Our question is simple to state: what biaxial strain in the (0001) plane brings the volume per atom of ZrTa3Nb4N8 (P3m1) to 10.789 Å³, to within 0.020 Å³? Calculations with PET-OMAD-S in UPET will tell us. Runs are available at -0.75, 0, +0.75 and +1.5 % and at no other settings.

We start at 0 % and get 10.586 Å³. The result is too low, and stretching a crystal usually gives it more volume. Following that, we choose +1.5 % for the next run and obtain 10.787 Å³. That result is close enough to 10.789 Å³, and we can stop.